## The biaxial strain in the (10-10) plane at which Si3Ge7 (R3m) reaches a chosen mean nearest-neighbour distance

The task is to find the biaxial strain in the (10-10) plane at which Si3Ge7 (R3m) has a mean nearest-neighbour distance of 2.392 Å, to within 0.002 Å. The mean nearest-neighbour distance is calculated with Tersoff in LAMMPS 22 Jul 2025. Only the settings -1.6, -0.8, 0, +0.8 and +1.6 % are available for the runs, so the answer has to be one of these.

We start at 0 %. The result is 2.403 Å. It is known that stretching a crystal usually moves its atoms apart. Since the value so far is too high, this points the search toward -1.6 %, and that setting gives 2.381 Å. A straight line through the last two runs reaches the target at about -0.80 %. The nearest available setting is -0.8 %, which gives 2.392 Å. Since this value lies within the tolerance, no further run is needed.